For ScBi2SbTe6 (R3m), the biaxial strain in the (0001) plane is sought at which the volume per atom amounts to 32.27 Å³, with a tolerance of 0.06 Å³. Calculations with PBE+D3(BJ) in VASP 6.6.1 serve to find it. The settings open to calculation are restricted to -1.2, 0, +1.2 and +2.4 %.

A value of 31.87 Å³ results from the first run, at 0 %.

The value obtained so far is too low. Since stretching a crystal usually gives it more volume, the next run is made at +2.4 %, which gives 32.65 Å³.

A straight line drawn through the last two points meets the target at about +1.2 %. The next run is carried out at the nearest available setting, +1.2 %, with the result 32.27 Å³.

The tolerance is thereby met, and no further runs are needed.